Which of 9 crystals of space group Imm2 has a transverse speed of sound of 1.12 km/s, within 0.10 km/s? We calculate the transverse speed of sound for one candidate at a time with PBEsol in the unnamed plane-wave code.

Before starting, we gather the mean nearest-neighbour distances of the candidates from earlier calculations, as shown in the table below.

| candidate | mean nearest-neighbour distance (Å) |
|---|---|
| HfTaMoC3 | 2.21 |
| Zn3TeSeS | 2.43 |
| BaSrCa2Sb2O | 2.77 |
| Zn4BeTe2Se3 | 2.45 |
| ZrAu7Pt | 2.80 |
| LiIn2BiSeS | 2.58 |
| ZnSiO3 | 1.83 |
| In5AsP3N | 2.46 |
| Ge3Sn3N8 | 2.00 |

To choose the next candidate, we rely on a trend seen in earlier results for crystals of space group Imm2: a larger mean nearest-neighbour distance mostly comes with a lower transverse speed of sound. Zn3TeSeS goes first, with a transverse speed of sound of 2.32 km/s. To bring the result down, we choose BaSrCa2Sb2O, whose mean nearest-neighbour distance is larger at 2.77 Å. The calculation gives 2.31 km/s. The value is too high. ZrAu7Pt has a larger mean nearest-neighbour distance, namely 2.80 Å, so it comes next, giving 1.12 km/s. So this is the crystal in question, and no further candidates need to be checked.